For Si (diamond), we seek the shear strain between [110] and [001] that brings the band gap to 1.22 eV, allowing a deviation of 0.01 eV. The values come from VASP 6.6.1 calculations with mBJ. For the structures themselves, a prior relaxation with r2SCAN was used. Calculations are available at 0, +1.12, +2.25 and +3.38 % and at no other settings.

Starting at 0 % gives a value of 1.27 eV. Too high a value from the first run, made at the end of the available range, leaves only one direction open. The next run therefore uses +2.25 % and gives 1.15 eV. Fitting a straight line to the last two runs gives an estimate of about +0.9 % for the target. With +1.12 % as the nearest available setting, the result is 1.22 eV. That is close enough to the target of 1.22 eV, so no further run is needed.